Using PBE as run in Quantum ESPRESSO, calculations are performed for ScAlIn2N4 (Cm) at several values of the strain along [100] under uniaxial stress until its uniaxial stress lies within 0.30 GPa of -3.14 GPa. Runs can be carried out only at -2, -1, +1 and +2 %, so the answer has to be found among these settings.

Starting at +2 %, the calculation returns 3.23 GPa. More stretching needs more tensile stress, as is known from physics. With the current value too high, this fixes the side on which the next setting lies, and +1 % was therefore run. Its result was 1.63 GPa.

Drawing a straight line through the last two runs places the target near -2.0 %. The closest setting that can be used is -2 %, and there the result is -3.34 GPa. This is close enough to the target to end the search, which took three runs in total.

The runs discussed so far are summarised in the table below, which keeps the order in which they were performed.

```
strain (%)  uniaxial stress (GPa)
2                            3.23
1                            1.63
-2                          -3.34
```